Setting the volume per atom of GaAl3N4 (P-43m) by adjusting the pressure

At which pressure does the volume per atom of GaAl3N4 (P-43m) come to 10.476 Å³, within 0.040 Å³? This is determined here with CHGNet 0.3.0 calculations carried out in the chgnet package. The calculations are possible at the settings 0, 4, 8, 12 and 16 GPa and at no others.

Starting at 4 GPa, the calculation returns 10.702 Å³.

So far the value is too high. Since pressure lowers the volume per atom, the next setting should lie on the side that corrects this, and 8 GPa was chosen. It gave 10.484 Å³. The value now agrees with the target of 10.476 Å³ within the tolerance, and the search is complete after two runs.